Tuning the density of states near the Fermi level of ZrHfTi2Si4 (Pm) by varying the share of Si replaced by As

The task is to find the share of Si replaced by As at which ZrHfTi2Si4 (Pm) has a density of states near the Fermi level of 0.48 states/eV per atom, within 0.01 states/eV per atom. For this, calculations are made with PBE in VASP. It should be kept in mind that runs are possible at 0, 6.25, 12.5 and 25 % and at no other settings.

The first run is made at 0 %, and a value of 0.38 states/eV per atom is obtained. A value that is too low was found at the first setting, which lies at the edge of the available range. All remaining candidates are on one side of it. 12.5 % is therefore chosen, and the result is 0.41 states/eV per atom. Moving in the same direction as before, the next run is made at 25 %. This is done because the last step went the right way but not far enough. It gives 0.48 states/eV per atom. The result is close enough to the target, 0.48 states/eV per atom, and no further runs are needed. In total, three runs were made.